**Search among films with (100) faces that contain arsenic for a crystal with the wanted electron affinity**

Aim: find among 9 films with (100) faces that contain arsenic one whose electron affinity is 4.583 eV, within 0.040 eV. Candidates are run one by one with PBE in SIESTA. The crystal structures had been relaxed beforehand with PBEsol. The band gap of each candidate is known from earlier calculations:

```
candidate         crystal structure    film  band gap (eV)
Al2Ga3As2P3(100)               Imm2   7.8 Å            1.1
Al3Ga2As4P(100)               I-4m2   8.0 Å            1.1
Ga3SbAs2(100)                  Imm2   6.2 Å            0.2
AlGa2As2N(100)                 Imm2   3.7 Å            0.5
Ga3In2As5(100)                I-4m2   8.2 Å            1.0
AlIn4As3P2(100)                  C2  14.0 Å            1.0
LiBeAs(100)                  P4/nmm  14.9 Å            1.3
Al4GaAs5(100)                  Imm2   8.0 Å            1.2
AlGa2SbAs2(100)                Imm2   8.3 Å            0.8
```

Among films with (100) faces that contain arsenic, a larger band gap has mostly gone with a smaller electron affinity in earlier results. The search uses this as a guide.

First up is AlGa2SbAs2(100), which gives 3.859 eV. Below target, hence a candidate with a smaller band gap: Ga3SbAs2(100), with 0.2 eV, giving 4.583 eV. This crystal meets the target of 4.583 eV, so no further candidates need checking.